Here the question is which of 9 crystals of the AlB2 type gives a lattice parameter c of 3.93 Å. A deviation of 0.03 Å is allowed. The lattice parameter c is calculated candidate by candidate, using r2SCAN in the unnamed plane-wave code.

The table lists the mean atomic mass of each candidate. These values are already known.

| candidate | mean atomic mass (u) |
|---|---|
| YSi2 | 48 |
| ScB2 | 22 |
| NbB2 | 38 |
| HfB2 | 67 |
| YGa2 | 76 |
| MgB2 | 15 |
| ZrB2 | 38 |
| ErSi2 | 74 |
| TiB2 | 23 |

Among crystals of the AlB2 type, a higher mean atomic mass mostly goes with a larger lattice parameter c. Earlier results show this. We use it to pick the next candidate.

ZrB2 is calculated first. The result is 3.55 Å. Too low. The next candidate needs a higher mean atomic mass. That is ErSi2, at 74 u. Its result is 3.91 Å. The value lies within the tolerance. The crystal we wanted has been found.